### Finding the share of Li replaced by Na that gives LiF (rock salt) a chosen mean nearest-neighbour distance

Our task is to find the share of Li replaced by Na at which LiF (rock salt) has a mean nearest-neighbour distance of 2.08 Å, within 0.02 Å. Calculations with PBE+D3, run in SIESTA 5.4.2, will answer it. Only the settings 0, 25, 75 and 100 % are open to calculation, and no values in between can be tried.

The search opens with a run at 25 %, which gives 2.12 Å. This is too high, and a single run does not tell us which way to go. A second run at 75 % gives 2.27 Å. The last two points, joined by a straight line, reach the target at about 12 %. At 0 %, the nearest setting, the result is 2.01 Å. Linear interpolation between 0 % and 25 % suggests the target of 2.08 Å would be reached at about 16 %, but that is not one of the available settings. Neither 0 % nor 25 % lands within the tolerance. The closer one is 25 %, which gives 2.12 Å.